Finding a target density of states near the Fermi level among films that contain hafnium

This section describes a search among 8 films that contain hafnium for a density of states near the Fermi level of 0.73 states/eV per atom, allowing 0.02 states/eV per atom. Candidates are calculated one at a time with PBEsol in the unnamed plane-wave code.

Earlier calculations provide the mean nearest-neighbour distance of every candidate. These values are collected in the following table.

| candidate | crystal structure | film | mean nearest-neighbour distance (Å) |
|---|---|---|---|
| ZrHfCO(11-20) | R3m | 9.7 Å | 2.1965 |
| HfFeGe(10-10) | P-62m | 5.6 Å | 2.5076 |
| Hf2In5(100) | – | 10 Å, In at the surface | 2.9470 |
| HfMoAs2(010) | Imm2 | 5.3 Å | 2.5397 |
| HfN(001) | rock salt | 13.5 Å | 2.1987 |
| Hf2TiC3(110) | I4/mmm | 4.5 Å | 2.1508 |
| HfTi4N4(001) | I4/m | 8.4 Å | 2.0380 |
| ZrHf4C5(100) | C2/m | 9.4 Å | 2.1861 |

For films that contain hafnium, earlier results indicate that the density of states near the Fermi level is mostly higher where the mean nearest-neighbour distance is larger. The choice of candidates follows this trend. We begin with ZrHf4C5(100), whose density of states near the Fermi level comes out at 0.51 states/eV per atom. We are below the target, so a crystal with a larger mean nearest-neighbour distance comes next. For HfFeGe(10-10), with 2.5076 Å, the value is 0.74 states/eV per atom. This crystal therefore meets the target of 0.73 states/eV per atom within the tolerance, and the search ends after two runs.